Ionisation energy of HfSe2 (single layer) as a function of share of Se replaced by S

At what share of Se replaced by S does the ionisation energy of HfSe2 (single layer) reach 5.388 eV, within 0.040 eV? Calculations with revPBE in Quantum ESPRESSO 7.5 answer this. Before these calculations, the crystal structures had been relaxed with another method, PBEsol. We may pick from 0, 16.7, 66.7, 83.3 and 100 %. No other setting can be run.

Run one is at 83.3 %. It yields 6.090 eV. Above target. To learn which way to move, a second run is made at 66.7 %. It gives 5.936 eV. Draw a straight line through the last two results. It hits the target at about 8 %. We run the nearest setting, 0 %, and get 5.382 eV. It meets the tolerance. In total the search took three runs.

Below, the same runs are shown as a table, from first to last.

| share replaced (%) | ionisation energy (eV) |
|---|---|
| 83.3 | 6.090 |
| 66.7 | 5.936 |
| 0 | 5.382 |